This part of the report searches for the share of S replaced by Se that gives Mo2TeS3 (single layer) a lattice parameter b of 11.5252 Å, within 0.0200 Å, based on calculations with r2SCAN in VASP. Only the settings 0, 16.7, 66.7, 83.3 and 100 % were available for the runs.

Starting at 0 %, the calculation returns 11.2494 Å. A value below the target was obtained in the first run, which used a setting at one end of the range. The search is therefore continued on the one remaining side, with 66.7 %. The result is 11.5239 Å. That is within the tolerance, so this run concluded the search.